**Target linear thermal expansion coefficient at 300 K: a search through elemental crystals**

Goal: among 13 elemental crystals, a crystal with a linear thermal expansion coefficient at 300 K of 25.29 ×10⁻⁶/K (within 0.40 ×10⁻⁶/K). Each candidate was run singly with PBEsol in Quantum ESPRESSO.

Known from previous calculations, the Debye temperature of the candidates was as follows.

| candidate | elastic Debye temperature (K) |
|---|---|
| Zr (P6/mmm) | 305.98 |
| Tc (hcp) | 502.13 |
| Se (P3_121) | 216.31 |
| Hf (fcc) | 226.08 |
| Pd (hcp) | 263.90 |
| Ag (P6_3/mmc) | 239.62 |
| Ge (P6_3/mmc) | 342.76 |
| Ge (P4_32_12) | 341.33 |
| Ir (fcc) | 448.93 |
| Nb (Fd-3m) | 307.49 |
| Os (hcp) | 484.13 |
| Ti (P6/mmm) | 475.37 |
| Sc (hcp) | 380.81 |

For elemental crystals, earlier results showed Debye temperature and linear thermal expansion coefficient at 300 K moving in opposite directions: where the Debye temperature was higher, the linear thermal expansion coefficient at 300 K was mostly smaller. The candidates were chosen accordingly.

Started with Ge (P6_3/mmc), which gave 5.74 ×10⁻⁶/K. Below target, so the search went to Se, whose Debye temperature of 216.31 K is lower. Result: 25.50 ×10⁻⁶/K. The value fell within the tolerance, so the search ended with this crystal.